### Adjustment of biaxial strain in the (10-10) plane to obtain a given volume per atom in AlSb (wurtzite)

The aim is to find the biaxial strain in the (10-10) plane for which AlSb (wurtzite) has a volume per atom of 29.040 Å³, to within 0.040 Å³. Calculations with PBEsol, carried out in VASP, serve this purpose. The set of permitted settings comprises -2.25, -1.5, -0.75 and 0 % and nothing beyond these.

An initial calculation at 0 % yields 29.317 Å³.
It is known that stretching a crystal usually gives it more volume. As the value at this stage is too high, the search proceeds to -1.5 %, which gives 28.744 Å³.
A straight line fitted to the last two values meets the target at approximately -0.73 %. The run at -0.75 %, the setting closest to this estimate, returns 29.029 Å³.
The result is therefore close enough to the target of 29.040 Å³, and the search ends after three runs.